This page tracks a search for the biaxial strain in the (0001) plane that brings the strain normal to the plane of GaGe2SbTe5 (P3m1) to 0.888 % within 0.200 %, with each run done in VASP at the rev-vdW-DF2 level. The calculations can only be carried out at -1.5, -0.75, +0.75 and +1.5 %, so the answer has to come from among these settings.

The search begins at +1.5 %, where the value is −1.769 %.
Our current value is too low. Physics points the way here: a crystal that is stretched in a plane usually gets thinner across it. Following that, we moved to −0.75 % and obtained 0.828 %.
With that, the result sits within the tolerance of the target, and the search closes after two runs.